### The volume per atom of Ti2SiO6 (C2) as a function of strain along [001] under uniaxial stress

The question addressed here is at which strain along [001] under uniaxial stress the volume per atom of Ti2SiO6 (C2) equals 17.004 Å³ to within 0.020 Å³. Calculations with MACE-MPA-0 in MACE 0.3.16 are used to answer it. The available runs are restricted to the settings -3, -2, -1 and 0 %.

The search starts at 0 %, where the result is 17.300 Å³. It is known that stretching a crystal usually gives it more volume. With the present value too high, the appropriate next setting is -1 %, and it gives 17.135 Å³. A linear estimate from the last two runs places the target near -1.8 %. The closest setting available, -2 %, yields 16.991 Å³. This meets the target within the tolerance, and the search is concluded.